For V2WO8 (Cmm2), the biaxial strain in the (001) plane is sought at which the strain normal to the plane equals 0.7 %, within 0.1 %. Calculations with r2SCAN, carried out in VASP 6.6.1, provide the answer. The available settings are restricted to -1, -0.5, +0.5 and +1 %, and no intermediate values can be computed.

The first run, at +1 %, gives -1.0 %.

At this stage the result is too low. It is known that a crystal that is stretched in a plane usually gets thinner across it, and the search therefore moves to -0.5 %, where the value is 0.7 %.

The result is thus close enough to the target, and the search is complete after two runs.